Let us ask at what strain along [010] under uniaxial stress the mean nearest-neighbour distance of Al3As2P (Cmc2_1) equals 2.389 Å, allowing a tolerance of 0.001 Å. The answer comes from calculations with PBEsol, made in VASP. Calculations are available only at the following settings: -1.5, 0, +1.5 and +3 %.

Starting at 0 %, we find 2.399 Å.

It helps here to recall that stretching a crystal usually moves its atoms apart. The value obtained so far is too high, so the next run uses −1.5 %, on the side this indicates, and yields 2.389 Å.

That is within the tolerance, and the search stops here.